The question was which of 9 crystals of space group P4/mmm that contain sulfur would reach a formation energy of -0.49 eV/atom, to within 0.09 eV/atom. To answer it, the formation energy was calculated for one candidate after another with PBEsol, using VASP.

The table below gives the mean atomic mass of every candidate, which was known before the search.

```
candidate  mean atomic mass (u)
Y8Te3SO8                  62.70
Cd2Hg2SO3                 88.26
LaLuGa2S6                 64.57
Pb4Se3S                  137.22
Ba2CeCrS6                 65.91
MgSnS2                    51.78
AlCdS2F                   44.50
SrZrSO2                   48.58
SrMoSO2                   49.53
```

Earlier results showed a trend for crystals of space group P4/mmm that contain sulfur: those with a higher mean atomic mass mostly had a higher formation energy. This guided which candidate was tried.

The search began with Ba2CeCrS6. Its formation energy came out as -1.41 eV/atom. This was too low, so a crystal with a higher mean atomic mass was chosen next: Cd2Hg2SO3, whose mean atomic mass was 88.26 u. It gave -0.50 eV/atom. This crystal was therefore the one sought, found after two runs.